Using MACE with MACE-MPA-0, we search for the share of Pd replaced by Rh at which Pd8Mo (I4/mmm) has a Young's modulus of 261.86 GPa, to within 9.00 GPa. Runs can be done at 12.5, 62.5, 87.5 and 100 %, but not at any setting in between or beyond.

The first run, at 12.5 %, gives 187.43 GPa. The first run used the setting at one end of the range, and its value came out too low. That leaves only settings on one side, so the next run uses 62.5 %. It gives 265.42 GPa. This lies within the tolerance, and we stop here after two runs. Between the runs, an interpolated estimate for exactly 261.86 GPa is about 60.2 %.